Finding the strain along [001] under uniaxial stress that gives Pt3Ru7 (Amm2) the right density

Calculations with PBEsol in VASP are used to track down the strain along [001] under uniaxial stress at which the density of Pt3Ru7 (Amm2) comes to 15.460 g/cm³, allowing a margin of 0.020 g/cm³. Because runs can only be performed at -2.4, -1.2, 0, +1.2 and +2.4 %, the question comes down to choosing among these settings.

The first run, at 0 %, gives 15.538 g/cm³. It is known that stretching a crystal usually lowers its density. Since the value found so far is too high, the search shifts accordingly to +1.2 %, where the result is 15.449 g/cm³. This result is close enough to the target of 15.460 g/cm³, and the search stops.